### Screening crystals of space group I-42d for a target maximum zone-centre phonon frequency without LO shift

Which of 11 crystals of space group I-42d has a maximum zone-centre phonon frequency without LO shift of 289.97 cm⁻¹, to within 10.00 cm⁻¹? To answer this, the maximum zone-centre phonon frequency without LO shift is calculated for one candidate at a time, with PET-OMat-S+D3(BJ) in UPET. The mean atomic mass of each candidate is known already. The values are these:

```
candidate   mean atomic mass (u)
GaCuSe2                     72.8
LiInS2                      46.5
InCuSe2                     84.1
Hf2InPt2Sb                 164.0
Ti2GaPt2Sb                 112.9
CdSiAs2                     72.6
In2GeTe                    107.5
SiS2                        30.7
LiBS2                       20.5
Zn2TeSe                     84.3
MgGeAs2                     61.7
```

Earlier results for crystals of space group I-42d show that those with a higher mean atomic mass mostly have a lower maximum zone-centre phonon frequency without LO shift. This guides the choice of the next candidate.

1. The first candidate is Zn2TeSe, whose maximum zone-centre phonon frequency without LO shift comes out as 214.51 cm⁻¹.
2. Since the value falls short of the target, the next candidate should have a lower mean atomic mass. This is MgGeAs2, at 61.7 u, which yields 296.28 cm⁻¹.

This is the crystal that was sought, so the search stops after two runs.